**Identifying one of the crystals of four elements with a specified Debye temperature**

The task is to find which of 10 crystals of four elements has a Debye temperature of 467.3 K, within 10.0 K. The Debye temperature is calculated for one candidate at a time with PET-OMat-S in UPET 0.3.1. The mean atomic mass is already known for every candidate and is listed below.

```
candidate             mean atomic mass (u)
TiTaMo2Si4 (Pmm2)                       67
In4SbAsP2 (R3m)                         90
TiV2WO8 (C2/m)                          38
AlFe4Pd2Bi (R3m)                        84
MnFe2CoB2 (Cm)                          41
HfNi2SnO6 (R3)                          51
BaSrZr2O6 (P4/mmm)                      50
TaFeNiPt (P4mm)                        123
Hf2CrWN2 (P4mm)                        103
HfMn6Ge2Sn4 (P6/mmm)                    87
```

For crystals of four elements, previous results indicate that the Debye temperature is mostly lower when the mean atomic mass is higher. This is used to order the candidates. Starting with TiV2WO8, the result was 593.8 K. As the value is too high, the search moved to a higher mean atomic mass, choosing TiTaMo2Si4 (67 u). The calculation gave 401.2 K. A linear estimate from the last two results placed the target at a mean atomic mass of about 57 u. The nearest candidate left was HfNi2SnO6 (51 u), which gave 464.1 K. This identifies the crystal in question, and no further candidates were examined.